At which pressure does the mean nearest-neighbour distance of GaAlN2 (R-3m) reach 2.038 Å, to within 0.002 Å? We answer this with PBEsol calculations in VASP. We can run the calculations at 0, 3, 6 and 12 GPa, and at no other settings.

The first run, at 0 GPa, gives 2.055 Å. The current result is too high. We know that pressure usually brings the atoms closer together, so we move to 6 GPa, and the value there is 2.039 Å. The result lies within the tolerance, and the search is done after two runs.